At which share of Cd replaced by Hg does the formation energy of ZnCd2Te3 (Cc) come to −0.34 eV/atom, within 0.01 eV/atom? Calculations with PBEsol, carried out in VASP 6.6.1, are used to answer this. A run may be performed at each of the settings 0, 25, 50, 75 and 100 %, but at no other setting.

The initial calculation at 0 % yields −0.38 eV/atom. The first run, at the extreme setting, gave a value that was too low, which leaves only one direction open. The run at 50 % comes next and yields −0.30 eV/atom.

A linear estimate from the last two results places the target at about 25 %. The closest setting available, 25 %, gives −0.34 eV/atom. This lies within the tolerance of the target value, and no further runs are needed.